The target is an ionisation energy of 5.10 eV within 0.06 eV. Candidates are 12 films that contain indium, calculated successively with PBE+D3 in SIESTA. The underlying crystal structures were obtained by relaxation with PBE. Previously calculated band gaps of the candidates are given below.

\begin{tabular}{lrrr}
\hline
candidate & crystal structure & film & band gap (eV) \\
\hline
In2O3(0001) & R-3c & 9.8 Å & 1.38 \\
AlIn4P5(100) & Imm2 & 6.2 Å & 0.77 \\
Al2In3SbAs4(11-20) & R3m & 8.6 Å & 1.09 \\
AlInP2(11-20) & R3m & 8.1 Å & 1.52 \\
Al2Ga2InSb5(11-20) & R3m & 6.7 Å & 0.17 \\
In2Si2O7(110) & C2/m & 10.5 Å & 1.98 \\
AlInCdO4(11-20) & R3m & 5.0 Å & 0.85 \\
Al2InN3(11-20) & P3m1 & 9.8 Å & 1.20 \\
GaInAsP(11-20) & P3m1 & 4.1 Å & 1.93 \\
InGaZnO4(11-20) & R3m & 6.7 Å & 1.56 \\
GaIn2P3(100) & I-4m2 & 6.1 Å & 0.54 \\
AlInO3(010) & Cc & 12.3 Å & 2.03 \\
\hline
\end{tabular}

Among films that contain indium, a larger band gap has mostly gone with a higher ionisation energy in earlier results, and this guides the search.

AlInO3(010) is tried first, with an ionisation energy of 6.45 eV. This is too high, so a crystal with a smaller band gap follows: Al2In3SbAs4(11-20) (1.09 eV), giving 4.85 eV. A linear estimate places the target near a band gap of 1.24 eV. The closest remaining candidate, Al2InN3(11-20) at 1.20 eV, yields 5.13 eV. This is the crystal sought, found after three runs.